This section finds the biaxial strain in the (0001) plane that gives Si3Ge (P3m1) a minimum optical phonon frequency of 141 cm⁻¹. The tolerance is 1 cm⁻¹. Tersoff calculations in LAMMPS are used. The available settings are -3, -1.5, 0, +1.5 and +3 %. No other settings can be run.

The first run, at 0 %, gives 144 cm⁻¹. Too high. A second run at -3 % is needed to see the trend. It gives 151 cm⁻¹. A straight line through the last two runs reaches the target at about +1.3 %. The nearest available setting is +1.5 %. It gives 141 cm⁻¹. This value is within the tolerance of the target. The search took three runs in total.